The mean nearest-neighbour distance of Al6P5N (P31m) was to be brought to 1.8102 Å, within 0.0100 Å, by choice of the share of Al replaced by B. The runs used PET-MAD-S 1.6 in UPET. Runs were possible only at the following settings: 0, 33.3, 66.7, 83.3 and 100 %.

The search began at 0 %, which gave 2.1803 Å. After the first run at an extreme setting gave a value that was too high, the search was limited to settings on one side. The result for 33.3 % was 1.9429 Å. The last two runs, joined by a straight line, met the target near 52 %. The next run used 66.7 %, as near as was available, and gave 1.8690 Å. A linear estimate from the last two runs put the target at about 93 %. The run was made at 100 %, the nearest available, and gave 1.8064 Å. The value lay within the tolerance, which ended the search.

A record of all runs, in the order in which they were performed, is given below.

```
share replaced (%),mean nearest-neighbour distance (Å)
0,2.1803
33.3,1.9429
66.7,1.8690
100,1.8064
```